### Picking one of the crystals of three elements by its longitudinal speed of sound

Here the question was which of 11 crystals of three elements reaches a longitudinal speed of sound of 4.06 km/s, to within 0.10 km/s. The candidates were done one after another with SevenNet-0 in SevenNet. Earlier calculations give the mean nearest-neighbour distance for every candidate, listed here:

| candidate | structure | mean nearest-neighbour distance (Å) |
|---|---|---|
| Zr6C5N | P-3m1 | 2.34 |
| NiCuRh | P3m1 | 2.54 |
| LaPbO | P4/nmm | 2.66 |
| GaFeCo2 | Heusler | 2.48 |
| NaAgO | P4/mmm | 2.21 |
| SrSn3Te4 | Pm-3m | 3.28 |
| HfWN | P3m1 | 2.22 |
| TaCuW2 | P4mm | 2.68 |
| HfGeO4 | P2_1 | 1.78 |
| AlW2Mo3 | Pm | 2.70 |
| Al2FeRu | P4/mmm | 2.55 |

Among crystals of three elements, a larger mean nearest-neighbour distance has mostly gone with a lower longitudinal speed of sound in earlier results. I used that to guide the choice.

The first candidate is NiCuRh, and its longitudinal speed of sound comes out at 5.33 km/s. This is more than the target, which points toward a larger mean nearest-neighbour distance. TaCuW2, with 2.68 Å, gives 4.01 km/s. This is close enough to the target of 4.06 km/s, so the search ends here, after two runs.